Among 10 crystals of three elements, one with a Debye temperature of 281.17 K (tolerance 20.00 K) is sought. Each candidate is calculated in turn with PET-MAD-S 1.6 in UPET 0.3.1.

Earlier calculations give the volume per atom of each candidate:

```
candidate        volume per atom (Å³)
AlInBi2 (R3m)                    35.2
ZrNb3C4 (Pmmm)                   11.7
CsRbH2 (R-3m)                    29.3
Ga2AsP (R3m)                     21.5
Ta3NbC4 (Pm-3m)                  11.1
Li2In2Ag (R3m)                   18.9
V2W3N5 (P-6m2)                    9.5
Zr3InN4 (Pm-3m)                  12.3
NbVC2 (P4/mmm)                   10.3
ScAlAs2 (P3m1)                   25.7
```

The choice is guided by earlier results for crystals of three elements: a larger volume per atom mostly means a lower Debye temperature.

1. The first run, for NbVC2, gives 722.22 K.
2. Too high, hence CsRbH2, with volume per atom 29.3 Å³, which is larger. It gives 189.30 K.
3. The last two results, joined by a straight line, point to a volume per atom near 26.0 Å³. ScAlAs2, at 25.7 Å³, comes nearest and gives 209.95 K.
4. A linear estimate places the target near a volume per atom of 13.3 Å³. Of the remaining candidates, Zr3InN4 (12.3 Å³) is closest and yields 563.90 K.
5. A straight line through the last two results puts the target at a volume per atom of about 23.0 Å³. Nearest among those left is Ga2AsP (21.5 Å³), which gives 364.05 K.

No remaining candidate lies in the required volume per atom window of 21.5 Å³ to 25.7 Å³, which follows from the results and the rule that guided the search. The search therefore stops here, after five runs. Closest was ScAlAs2, at 209.95 K.